This section asks what pressure brings the band gap of MgCdTe2 (P3m1) to 1.411 eV. A tolerance of 0.020 eV applies, and the calculations use PBEsol in Quantum ESPRESSO 7.5. Calculations are available only at 0, 2, 4 and 8 GPa.

The search begins at 0 GPa, which yields 1.269 eV. The first run used an extreme setting, and its value was too low. Only settings on one side therefore remain. The next run uses 4 GPa. It gives 1.536 eV. A linear estimate based on the two most recent runs gives about 2.1 GPa. The nearest setting available is 2 GPa, and the result there is 1.414 eV. With this value the target is reached within the tolerance. The search is complete.